Among 10 crystals of three elements, one is sought whose Fermi velocity equals 12.118 ×10⁵ m/s within 0.200 ×10⁵ m/s. Each candidate is calculated in turn with PBEsol in Quantum ESPRESSO.

Values of the mean nearest-neighbour distance for the candidates are known from earlier calculations and are collected below.

```json
[
  {"candidate": "Fe2PdPt (C2/m)", "mean nearest-neighbour distance (Å)": 2.64},
  {"candidate": "LiAg2Sn (Heusler)", "mean nearest-neighbour distance (Å)": 2.83},
  {"candidate": "NiAgRu2 (R-3m)", "mean nearest-neighbour distance (Å)": 2.56},
  {"candidate": "ZrAlCu2 (Heusler)", "mean nearest-neighbour distance (Å)": 2.67},
  {"candidate": "TiAlN2 (P-4m2)", "mean nearest-neighbour distance (Å)": 1.93},
  {"candidate": "V2MnRu (P4/mmm)", "mean nearest-neighbour distance (Å)": 2.49},
  {"candidate": "Fe2CoNi (Pmmm)", "mean nearest-neighbour distance (Å)": 2.47},
  {"candidate": "TiTaN2 (P-6m2)", "mean nearest-neighbour distance (Å)": 2.17},
  {"candidate": "AlCoCu (P3m1)", "mean nearest-neighbour distance (Å)": 2.46},
  {"candidate": "Fe2NiPt (Pmm2)", "mean nearest-neighbour distance (Å)": 2.53}
]
```

For crystals of three elements, earlier results show a general trend: where the mean nearest-neighbour distance is larger, the Fermi velocity is mostly higher. This trend guides the choice. For the first candidate, TiTaN2, the calculated Fermi velocity is 2.588 ×10⁵ m/s. The value falls short of the target. The next choice is LiAg2Sn, which has a larger mean nearest-neighbour distance of 2.83 Å, and the calculation gives 12.246 ×10⁵ m/s. Since this result is within the tolerance of the target value, the search among the candidates is complete.